Target: a band gap of 1.966 eV, within 0.200 eV, among 12 crystals that contain tantalum. Calculations are r2SCAN+D3(BJ)-ATM in the unnamed plane-wave code, one candidate per run.

The mean atomic mass is already known for every candidate and is listed below.

| candidate | structure | mean atomic mass (u) |
|---|---|---|
| LaTaGe2O8 | I-4m2 | 49 |
| LaTaO4 | P2/c | 64 |
| K3Ta2NbS9 | P4/mmm | 57 |
| K3Ta2NbSe9 | P4/mmm | 86 |
| K2TaNbO6 | P4/mmm | 45 |
| K3Ta2NbO9 | P4/mmm | 48 |
| TaIrO4 | P2_1/c | 73 |
| TaMoS4 | P-6m2 | 68 |
| YScTa2O8 | P2 | 52 |
| ZrTaCN | P3m1 | 75 |
| Sr2TaAlO6 | Fm-3m | 48 |
| LaTaSiGeO8 | I-4m2 | 46 |

Previous results for crystals that contain tantalum link a higher mean atomic mass with a smaller band gap in most cases, and I choose the next candidate with that in mind. The first candidate is K3Ta2NbSe9, and its band gap comes out as 0.000 eV. Too low. I moved to ZrTaCN, whose mean atomic mass is lower (75 u), and got 0.000 eV. Below target. Next candidate: K3Ta2NbS9, mean atomic mass 57 u, which is lower. It gives 0.000 eV. The result is below the target, so I picked K2TaNbO6, with a lower mean atomic mass of 45 u. Result: 2.012 eV. Close enough to 1.966 eV. This is the one.